The question is which pressure brings the lattice parameter a of InFeAgPd (F-43m) to 6.4172 Å, within 0.0060 Å. Calculations with CHGNet 0.3.0 in the chgnet package answer it. The set of possible settings is limited to 0, 2, 4 and 8 GPa.

At 0 GPa, the first result is 6.4484 Å.

So far the result is too high. Since pressure usually shortens the lattice parameters, the next setting is 4 GPa. It gave 6.3857 Å.

A straight line through the last two runs reaches the target near 2.0 GPa. The nearest available setting is 2 GPa. It gives 6.4166 Å.

This matches the target within the tolerance. The search ends here.